The task is to locate the biaxial strain in the (001) plane for which the minimum direct gap of W4Se3S5 (Pm) equals 1.12 eV, with a tolerance of 0.01 eV. All runs use LDA in PySCF. Before these calculations, all structures had been relaxed using r2SCAN+D3(BJ). Because the runs were restricted to 0, +1, +2 and +3 %, intermediate settings are not considered here.

The search begins at 0 %, where the result is 1.33 eV. Because the opening run at the extreme end of the range already produced a value above the target, the search could move in one direction only. At +2 % the result was 1.22 eV.

A straight line through the last two runs reaches the target at about +3.8 %. The nearest available setting is +3 %, which gives 1.12 eV. With this value inside the tolerance, no further runs are needed.